For SiGe2Sn (I-42d), the biaxial strain in the (001) plane is varied until the minimum direct gap reaches 1.12 eV within 0.01 eV. Each run is an HSE06@PBE calculation in GPAW 26.7.0. Before these calculations, the crystal structures had been relaxed with PBEsol. Results are available for -3, -2, -1 and 0 %, and nowhere in between.

Starting at 0 % gives a value of 1.03 eV. A first run at the edge of the range gave a value that was too low. Because settings remain on one side only, -1 % is tried next. It gives 1.08 eV.

The last two runs, joined by a straight line, point to about -1.8 %. The nearest setting available is -2 %, and it gives 1.12 eV. This is within the tolerance, so the search ends here.

For reference, the runs described above appear in the following table in the sequence in which they were performed.

\begin{tabular}{lr}
\hline
strain (\%) & minimum direct gap (eV) \\
\hline
0 & 1.03 \\
-1 & 1.08 \\
-2 & 1.12 \\
\hline
\end{tabular}